Among 8 sheets that contain bismuth, we looked for one with an ionisation energy of 7.55 eV, allowing 0.10 eV, and evaluated the candidates one by one with PBE in CP2K. Each structure was first relaxed with PBEsol, and these calculations started from the result. From earlier calculations, the candidates have the following values of band gap.

<table>
<tr><th>candidate</th><th>band gap (eV)</th></tr>
<tr><td>Bi6Te6Se2S</td><td>1.0</td></tr>
<tr><td>Bi4Se5S</td><td>0.9</td></tr>
<tr><td>YBiCl2O2</td><td>3.8</td></tr>
<tr><td>Bi6Te6SeS2</td><td>1.0</td></tr>
<tr><td>BiClO</td><td>2.8</td></tr>
<tr><td>Bi2Te2Se</td><td>0.9</td></tr>
<tr><td>Bi2Te2S</td><td>1.0</td></tr>
<tr><td>BiCl3</td><td>3.4</td></tr>
</table>

For sheets that contain bismuth, earlier results show a higher ionisation energy mostly where the band gap is larger, so this trend guides the search.

The search began with Bi2Te2Se, with a result of 4.69 eV.

Since the result is too low, we chose BiCl3, whose band gap is larger at 3.4 eV, and obtained 7.84 eV.

Too high, so a smaller band gap was needed next. BiClO, with a band gap of 2.8 eV, yields 7.50 eV.

The target, 7.55 eV, is thus matched within the tolerance, and the search ends with this crystal after three runs.